This part asks at which thickness of a hydrogen-capped film with (110) faces the electron affinity of Ge (diamond) comes to 3.97 eV, with a tolerance of 0.02 eV. To answer this, calculations were run with PBE in CP2K. Calculations can only be carried out at the following settings: 6.1, 10.2, 14.3 and 18.3 Å.

The value at 18.3 Å, the first setting tried, is 4.05 eV.

Since the first result was too high and it came from the setting at the very end of the range, the search had to move in the only direction left. This led to 14.3 Å, which gave 3.97 eV.

This is within the tolerance of the target, so the search ends here.